In this exercise, we look for the share of Si replaced by Ge at which Si (diamond) has a Debye temperature of 568.4 K, to within 10.0 K. The calculations use PBE in VASP 6.6.1. The available runs cover 0, 12.5, 50 and 75 %, and no other settings.

The first run, at 0 %, gives 631.3 K.

Our first run sat at the end of the range of settings, and its value came out too high. Only settings on one side remain, so we try 12.5 % next, which gives 570.1 K.

With 570.1 K at 12.5 %, the target of 568.4 K is met after two runs.